# Which strain along [010] under uniaxial stress gives the wanted uniaxial stress for MnFeNi (Cm)

The uniaxial stress of MnFeNi (Cm) should come to -2.5 GPa, within 0.5 GPa. The question is which strain along [010] under uniaxial stress achieves this. Runs with SevenNet-0 in SevenNet are used to find out. Settings are fixed in advance. They are -1.5, -0.75, +0.75 and +1.5 %, and runs are possible at these only.

The first run is at +1.5 %. It gives 3.8 GPa. So far the result is too high. Since more stretching needs more tensile stress, the search moves to +0.75 %. That run gives 2.1 GPa. A linear estimate from the last two runs points to about -1.28 %. The closest setting that can be used is -1.5 %. The result there is -5.4 GPa. The last two runs define a straight line. It meets the target near -0.63 %. The run is made at -0.75 %, the nearest setting, and gives -2.5 GPa. This lies within the tolerance. The search took four runs.

The table lists all runs described above. They appear in the order they were made.

| strain (%) | uniaxial stress (GPa) |
|---|---|
| 1.5 | 3.8 |
| 0.75 | 2.1 |
| -1.5 | -5.4 |
| -0.75 | -2.5 |